One candidate at a time, the effective hole mass is calculated with LDA in GPAW until one of 10 crystals that contain gallium gives 0.48 mₑ within 0.01 mₑ. Structures: relaxed with PBE+D3(BJ) before these calculations.

Candidates and their minimum direct gap from prior calculations:

```
candidate          minimum direct gap (eV)
Ga3InSe3S (P3m1)                     0.480
AlGa4In3S8 (P3m1)                    0.995
Ga5InTe6 (Cm)                        0.591
Al3Ga5S8 (P3m1)                      1.782
GaAgBr4 (C2/m)                       1.021
GaSe (P6_3/mmc)                      0.632
AlGaB2N4 (P-6m2)                     2.538
GaInS2 (P3m1)                        0.708
Al2Ga5InS8 (P3m1)                    1.258
AlGa2InSe4 (P3m1)                    0.669
```

Earlier results for crystals that contain gallium show that a larger minimum direct gap mostly goes with a larger effective hole mass. This guides the choice of the next candidate. First run on Ga5InTe6: 0.22 mₑ. A larger minimum direct gap should raise the result. Candidate Al2Ga5InS8 (1.258 eV) gives 0.48 mₑ. This crystal meets the target within tolerance, found after two runs. End of search.